### Locating a given maximum atomic spin moment among crystals that contain vanadium

To identify which of 8 crystals that contain vanadium had a maximum atomic spin moment of 1.42 μB within 0.02 μB, the candidates were calculated individually with r2SCAN+rVV10 in VASP. The crystal structures had been relaxed beforehand with PBE+D3(BJ). The following table records the density of states near the Fermi level of the candidates, taken from calculations made earlier.

| candidate | DOS within 0.2 eV of the Fermi level (states/eV per atom) |
|---|---|
| VTeS (P-3m1) | 0.2 |
| VMoSe4 (P-6m2) | 0.1 |
| HfVSe3S (Pm) | 0.3 |
| ZrVO4 (P-3m1) | 0.4 |
| HfVSe4 (C2/m) | 0.3 |
| VMoSe2S2 (P3m1) | 0.1 |
| TiVSeS3 (P3m1) | 0.2 |
| VSbS4 (P-6m2) | 0.3 |

The choice of candidates was guided by earlier results for crystals that contain vanadium, in which the maximum atomic spin moment was mostly larger where the density of states near the Fermi level was higher.

For VMoSe4, the first candidate, the calculated maximum atomic spin moment was 1.09 μB. To raise the result, a candidate with a higher density of states near the Fermi level was selected, namely HfVSe3S (0.3 states/eV per atom). It gave 1.41 μB. This crystal satisfied the requirement of 1.42 μB, and the search closed after two runs.